## A target work function among films with (11-20) faces that contain carbon

Which of 12 films with (11-20) faces that contain carbon has a work function of 4.51 eV, within 0.06 eV, is determined by calculating the work function for one candidate at a time with PBE in the unnamed code.

Earlier calculations give the mean nearest-neighbour distance of every candidate, as listed in the following table.

```
candidate          crystal structure   film  mean nearest-neighbour distance (Å)
MoSiC2(11-20)                   P3m1  6.2 Å                                 1.88
HfNbAlC(11-20)                 P-3m1  4.8 Å                                 2.30
Si3GeSn2C4(11-20)               P3m1  5.2 Å                                 1.96
ZrHf3CN3(11-20)                  R3m  8.1 Å                                 2.19
ZrHfCN(11-20)                    R3m  8.2 Å                                 2.20
Ti4Al2CN(11-20)                P-3m1  6.1 Å                                 2.20
GeSn4C3(11-20)                  P3m1  5.6 Å                                 2.10
Ti3WC4(11-20)                   R-3m  7.7 Å                                 2.08
Si5C3(11-20)                     R3m  6.4 Å                                 1.84
Hf3NbC4(11-20)                  R-3m  6.5 Å                                 2.14
VSiC2(11-20)                    P3m1  4.7 Å                                 1.85
SnGeSiC(11-20)                   R3m  9.4 Å                                 2.07
```

For films with (11-20) faces that contain carbon, earlier results indicate that the work function is mostly smaller where the mean nearest-neighbour distance is larger. Candidates are chosen accordingly.

The work function of VSiC2(11-20), taken first, comes out as 4.58 eV.

A larger mean nearest-neighbour distance is sought because the last value is too high. The candidate MoSiC2(11-20) (1.88 Å) is taken and gives 4.53 eV.

The crystal sought is thereby found, and no further candidates are examined.